We search for the strain along [010] under uniaxial stress at which the volume per atom of PbZrO3 (Amm2) reaches 14.987 Å³ within 0.010 Å³, computing each run with PET-OMat-S in UPET 0.3.1. We restrict the calculations to the settings -2, -1, 0, +1 and +2 %, since the setup admits no others.

We begin with a run at +1 %. It gives 15.049 Å³.

The current value is too high. Since stretching a crystal usually gives it more volume, the search moves to 0 %, which gives 14.992 Å³.

This lies within the tolerance, and the search ends after two runs.